## Mean nearest-neighbour distance of Ge3Sn2 (Cm) as a function of biaxial strain in the (001) plane

Aim: to find the biaxial strain in the (001) plane at which the mean nearest-neighbour distance of Ge3Sn2 (Cm) reaches 2.545 Å, within 0.001 Å. Method: PBEsol calculations in VASP. Only the settings 0, +0.75, +1.5 and +2.25 % are available for the calculations.

Run 1, at +0.75 %, gives 2.538 Å.

The current result is too low. It is known that stretching a crystal usually moves its atoms apart, so the search moves to +1.5 %, where the value is 2.545 Å.

The result agrees with the target of 2.545 Å to within the tolerance, so the search is complete after two runs.